# Crystals of space group Cmmm that contain sulfur: selection by Young's modulus

Task: find which of 11 crystals of space group Cmmm that contain sulfur has a Young's modulus of 49.26 GPa, within 3.00 GPa. The Young's modulus is calculated for one candidate at a time with MACE-MPA-0 in MACE. For each candidate, the formation energy from earlier calculations is as follows.

| candidate | formation energy (eV/atom) |
|---|---|
| TaSO | -1.79 |
| TiSnS2O2 | -1.39 |
| HfNb3S8 | -0.99 |
| ZrTiSe2S2 | -1.16 |
| TaNb3S8 | -0.87 |
| Sn8Pb2Te8SeS | -0.35 |
| HfTiS2O2 | -2.18 |
| SnPb5Se2S4 | -0.53 |
| TiNbS4 | -1.03 |
| Bi4TeSO4 | -1.04 |
| Ca8Bi4SO | -1.37 |

For crystals of space group Cmmm that contain sulfur, earlier results link a higher formation energy to a mostly lower Young's modulus. The next candidate is chosen on that basis.

1. First candidate: TiNbS4. Calculated Young's modulus: 97.69 GPa.
2. Since the result is above target, SnPb5Se2S4 is chosen for its higher formation energy of -0.53 eV/atom. It gives 55.92 GPa.
3. Linear estimate from the last two points: formation energy about -0.45 eV/atom. The closest remaining candidate is Sn8Pb2Te8SeS, at -0.35 eV/atom, which yields 50.00 GPa.

This is the crystal that was looked for, and the search ends.